Which of 11 crystals that contain zinc has a band gap of 3.3 eV, within 0.1 eV? We calculate the band gap for one candidate at a time, with PBE+D3 in VASP.

We already know the formation energy of every candidate from earlier calculations. Here they are.

\begin{tabular}{lr}
\hline
candidate & formation energy (eV/atom) \\
\hline
Mg3ZnS4 (Cmmm) & -1.2979 \\
Cu2ZnSnS4 (I-4) & -0.5447 \\
Zn2SeS (P-4m2) & -0.7825 \\
Mg3ZnSe4 (Cmmm) & -1.0820 \\
MgZn2CdO4 (Amm2) & -1.6213 \\
ZnSe (rock salt) & -0.4375 \\
Zn2AgAu (Heusler) & -0.2437 \\
Mg4ZnO5 (Immm) & -2.5352 \\
MgZnO2 (Cmmm) & -2.0669 \\
Zn2SeS (R3m) & -0.7796 \\
Mg3ZnO4 (Cmmm) & -2.4606 \\
\hline
\end{tabular}

Earlier results for crystals that contain zinc show that those with a higher formation energy mostly have a smaller band gap. We use this to guide the choice. The search begins with Zn2SeS (R3m), at a band gap of 1.5 eV. Below the target. Next comes MgZn2CdO4, with a lower formation energy of -1.6213 eV/atom. It gives 0.8 eV. The result for MgZn2CdO4 moves away from the target. This goes against the rule of thumb. So the formation energy is not all that counts. The search goes on. We need a higher value, so we move to a lower formation energy. Mg4ZnO5 has -2.5352 eV/atom and gives 3.3 eV. This is within the tolerance of the target, and the search stops after three runs.